## Finding the biaxial strain in the (0001) plane at which TaNb2Co8Mo (R3m) reaches a target density

Target: a density of 10.424 g/cm³ for TaNb2Co8Mo (R3m), within 0.030 g/cm³. Setting to vary: biaxial strain in the (0001) plane. Each value is calculated with PBEsol in VASP. The setting is limited to a fixed set. It can take -2, -1, 0, +1 and +2 %, and nothing in between.

First run: +1 %. Result: 10.581 g/cm³.

We try +2 % next, because the value is too high and stretching a crystal usually lowers its density. The run gives 10.445 g/cm³. This is within the tolerance. The search ends after two runs.